The task is to find which of 9 crystals that contain arsenic has a Young's modulus of 237.0 GPa, to within 7.0 GPa. Calculations with PET-MAD-S 1.6 in UPET 0.3.1 give the Young's modulus of one candidate at a time.

Earlier calculations give the volume per atom of each candidate, as the table below lists.

| candidate | structure | volume per atom (Å³) |
|---|---|---|
| Al4Ga2AsN5 | Cm | 12.21 |
| Ca3AsF3 | Pm-3m | 22.04 |
| In6SbAs3P2 | P3m1 | 28.48 |
| Ga7AsP6 | R3m | 20.57 |
| Ca12AsP3N4 | Pm | 20.92 |
| In5As4P | I-4m2 | 27.86 |
| K4HgAs2 | R-3m | 38.11 |
| Be2SiSnSbAs3 | P1 | 21.89 |
| TaNb3As2P2 | Pmm2 | 16.73 |

For crystals that contain arsenic, earlier results link a larger volume per atom to a lower Young's modulus in most cases, and the search relies on this link.

A calculation for Ga7AsP6, the first candidate, yields 119.2 GPa. Too low, so we pick a crystal with a smaller volume per atom. The choice is Al4Ga2AsN5, at 12.21 Å³, which gives 251.9 GPa. Since the value is too high, the search moves to TaNb3As2P2, whose volume per atom is larger at 16.73 Å³. Its result is 241.0 GPa. This crystal fits the target of 237.0 GPa, and the search concludes after three runs in total.